**Selecting among crystals of space group P6_3/mmc by net spin moment per atom**

The question is which of 8 crystals of space group P6_3/mmc has a net spin moment per atom of 1.2 μB, within 0.1 μB. The net spin moment per atom is calculated with PBE in CP2K, one candidate at a time.

Earlier calculations provide the volume per atom of all candidates, as summarized below.

```
candidate  volume per atom (Å³)
Ni3Pd                      12.3
Fe2Si                      11.4
CsCuCl3                    28.7
Fe3Sn                      14.4
CsMnI3                     43.2
CsCoCl3                    28.5
Fe3Ge                      12.2
LaCrGe3                    19.7
```

For crystals of space group P6_3/mmc, earlier results link a larger volume per atom with a smaller net spin moment per atom in most cases, which indicates where to look next.

Calculation starts with Ni3Pd, whose net spin moment per atom comes out at 0.6 μB. The value is too low, which points to a smaller volume per atom. The next candidate, Fe2Si at 11.4 Å³, gives 1.2 μB. This is the crystal that matches 1.2 μB, found after two runs.